Aim: a crystal among 10 crystals with the Heusler structure with a minimum optical phonon frequency of 178 cm⁻¹, within 2 cm⁻¹. Method: SevenNet-l3i5 in SevenNet, one candidate at a time.

For each candidate the volume per atom is available from earlier calculations and is listed here.

| candidate | volume per atom (Å³) |
|---|---|
| Li2InCd | 18.823 |
| Cu2AgSn | 16.195 |
| LiGa2Pd | 14.874 |
| LiGa2Pt | 14.744 |
| VMn2Al | 12.280 |
| LiGa2Ni | 12.958 |
| Mn2FeSi | 10.979 |
| Zn2FeSi | 14.164 |
| Cu2PdSn | 15.099 |
| Ag2PdSn | 18.330 |

In earlier results for crystals with the Heusler structure, the ones with a larger volume per atom have mostly shown a lower minimum optical phonon frequency. This guides which candidate I try next. Run 1: LiGa2Ni, with a minimum optical phonon frequency of 109 cm⁻¹. With the result below the target, I go to a smaller volume per atom and calculate Mn2FeSi (10.979 Å³). It gives 177 cm⁻¹. The result is close enough to 178 cm⁻¹, so this crystal is my answer.